Adjusting the strain along [0001] under uniaxial stress to reach a target volume per atom in MnCo (WC type)

At which strain along [0001] under uniaxial stress does the volume per atom of MnCo (WC type) reach 10.05 Å³? We allow a tolerance of 0.02 Å³ and find the answer with PET-MAD-S 1.6 calculations in UPET. To answer this, we work with a short list of settings: -3, -1.5, 0, +1.5 and +3 %. No other settings can be used for the runs.

To start, we run the calculation at 0 %. It gives 10.17 Å³.

The value so far is too high. We know that stretching a crystal usually gives it more volume, so the next setting should lie on the side this points to. We try -1.5 %, which gives 10.08 Å³.

We are closer now, though not yet there. Continuing the same way to -3 % gives 10.00 Å³.

Here no available setting gives the target. The neighbouring settings -3 % and -1.5 % give results on either side of 10.05 Å³, yet both fall outside the tolerance. The nearest result comes from -1.5 %, which gives 10.08 Å³. If we draw a straight line between the two results, it meets the target at about -2.1 %.